Among 13 crystals that contain vanadium, one is sought whose formation energy is -0.3190 eV/atom within 0.0500 eV/atom. Calculations with MACE-MPA-0 in MACE are run on one candidate after another. For reference, the table below gives the mean nearest-neighbour distance of the candidates, taken from earlier calculations.

```
candidate          mean nearest-neighbour distance (Å)
ZrV2N3 (Immm)                                    2.053
VCrCN (Cm)                                       1.921
V6NiSi (Pm-3)                                    2.389
Zr2V3W4Mo (Cmm2)                                 2.648
Ti2VMn2Zn3 (Amm2)                                2.574
Hf4VCr2N7 (C2/m)                                 2.148
HfV2Co2 (I4/mmm)                                 2.436
TaV3C4 (Pm-3m)                                   2.127
VSiGe (P4mm)                                     2.582
ZrTaVSi6 (P2)                                    2.538
Ti7VC4 (R3m)                                     2.062
VW2Si6 (Immm)                                    2.580
Ti2VSi4Ge2 (C222)                                2.546
```

The choice is guided by earlier results for crystals that contain vanadium. There, crystals with a larger mean nearest-neighbour distance mostly had a higher formation energy. Candidate one is Ti2VMn2Zn3, which gives -0.0802 eV/atom. The last result sits above the target. Next comes HfV2Co2, with its smaller mean nearest-neighbour distance of 2.436 Å, and it gives 0.0429 eV/atom. With HfV2Co2 the result moved further from the target, so the mean nearest-neighbour distance is only a rough guide. We continue. Since the result is too high, we turn to Hf4VCr2N7, which has a smaller mean nearest-neighbour distance (2.148 Å). It gives -1.3057 eV/atom. By a linear estimate, the target needs a mean nearest-neighbour distance of about 2.359 Å. Among the remaining crystals, V6NiSi is closest at 2.389 Å. Its result is -0.2982 eV/atom. Found it after four runs. The search ends.